**Finding the thickness of a film with (110) faces that gives HfRu (CsCl type) a chosen work function**

The aim here is to find the thickness of a film with (110) faces at which the work function of HfRu (CsCl type) reaches 4.419 eV, to within 0.006 eV. This was done with calculations using r2SCAN in GPAW 26.7.0. All structures had first been relaxed with PBEsol, and these relaxed structures were then used for the calculations. For this part of the report, the only settings that could be modelled were 6.8, 9.1, 11.3 and 13.6 Å.

At 6.8 Å, the first calculation gives 4.470 eV. The first run used the setting at one end of the available range, and the value it gave was too high. This meant that only the settings on one side of it were left to try, so the next run used 9.1 Å, which gave 4.454 eV. This is closer but still short of the target, so I moved further in the same direction to 13.6 Å, which gives 4.346 eV. The target lies between the results at 9.1 Å and 13.6 Å, so the next run was at 11.3 Å, between the two. It gives 4.422 eV. This is within the tolerance, so the search ended here.

The table below lists all of the runs described above, in the order in which they were carried out.

| thickness (Å) | work function (eV) |
|---|---|
| 6.8 | 4.470 |
| 9.1 | 4.454 |
| 13.6 | 4.346 |
| 11.3 | 4.422 |